## A target formation energy among crystals that contain lead

Among 12 crystals that contain lead, one with a formation energy of −0.5097 eV/atom, within 0.1000 eV/atom, is sought. Candidates are calculated one at a time with LDA in the unnamed plane-wave code. Earlier calculations give the mean nearest-neighbour distance of each candidate, as listed below.

| candidate | mean nearest-neighbour distance (Å) |
|---|---|
| Si2Pb3C (I-4m2) | 2.495 |
| LaNbAlPbO6 (F-43m) | 2.061 |
| Mg3Pb5Te6Se2 (Cm) | 2.862 |
| Ge2Pb2Te3SeS2 (Cm) | 2.601 |
| TiRuPb2O6 (P4/mmm) | 2.090 |
| Ge3Pb (P3m1) | 2.529 |
| TiVPb2O6 (Pmm2) | 2.066 |
| LaZrAlPbO6 (F-43m) | 2.068 |
| PbSe (rock salt) | 3.020 |
| CsPbBrCl2 (P4/mmm) | 3.018 |
| PbZrO3 (cubic perovskite) | 2.224 |
| TiVPb2S6 (Pmm2) | 2.341 |

Earlier results for crystals that contain lead show that those with a larger mean nearest-neighbour distance mostly have a higher formation energy, and this guides the choice.

The search starts with PbZrO3, which gives −2.7154 eV/atom. The result is too low. Next is Mg3Pb5Te6Se2, whose mean nearest-neighbour distance is larger at 2.862 Å, and it gives −0.5128 eV/atom. This crystal is the one that was looked for, so the search ends here.